Tuning the ionisation energy of CoCl2 (single layer) by biaxial strain in its plane

The question is which biaxial strain in its plane gives CoCl2 (single layer) an ionisation energy of 8.286 eV, allowing 0.010 eV. It is settled by HSE06 calculations in the unnamed plane-wave code. All structures were first relaxed with PBE. Runs exist for 0, +1.2, +2.4 and +3.6 % only.

A first calculation at 0 % returns 8.200 eV.

Too low a value at the very first setting, which lies at one end of the range, leaves settings on one side only. Of these, +1.2 % is tried next and gives 8.284 eV. That result meets the target of 8.286 eV within the tolerance, so no further runs are needed.